Of 11 crystals that contain titanium, which reaches a density of states near the Fermi level of 1.468 states/eV per atom (tolerance 0.040 states/eV per atom)? Each candidate is calculated in turn with PBE in VASP. Mean nearest-neighbour distance of each candidate, from earlier calculations:

```json
[
  {"candidate": "Ti2PN (P4/mmm)", "mean nearest-neighbour distance (Å)": 2.33},
  {"candidate": "TiNbAl2Cu4 (P4/mmm)", "mean nearest-neighbour distance (Å)": 2.61},
  {"candidate": "TiIr (CsCl type)", "mean nearest-neighbour distance (Å)": 2.70},
  {"candidate": "Hf2TiNb2N5 (I4mm)", "mean nearest-neighbour distance (Å)": 2.18},
  {"candidate": "TiMoCN (R3m)", "mean nearest-neighbour distance (Å)": 2.13},
  {"candidate": "ZrHfTi2N4 (P4mm)", "mean nearest-neighbour distance (Å)": 2.12},
  {"candidate": "Ti3CN2 (P-3m1)", "mean nearest-neighbour distance (Å)": 2.13},
  {"candidate": "LuTiSeO6 (P312)", "mean nearest-neighbour distance (Å)": 1.97},
  {"candidate": "Ti3GaN4 (Pm-3m)", "mean nearest-neighbour distance (Å)": 2.14},
  {"candidate": "TiNi (WC type)", "mean nearest-neighbour distance (Å)": 2.60},
  {"candidate": "Ti2CoCu3W2 (I4mm)", "mean nearest-neighbour distance (Å)": 2.55}
]
```

Guide for the search: in crystals that contain titanium, earlier results pair a larger mean nearest-neighbour distance mostly with a higher density of states near the Fermi level. For Hf2TiNb2N5, calculated first, the result is 0.368 states/eV per atom. Since the value is below the target, TiIr follows, with its larger mean nearest-neighbour distance of 2.70 Å. It gives 1.738 states/eV per atom. Straight-line estimate: mean nearest-neighbour distance 2.60 Å. Next: TiNi, at 2.60 Å. Result 1.463 states/eV per atom. The target was 1.468 states/eV per atom, and this crystal meets it. Search stopped after three runs.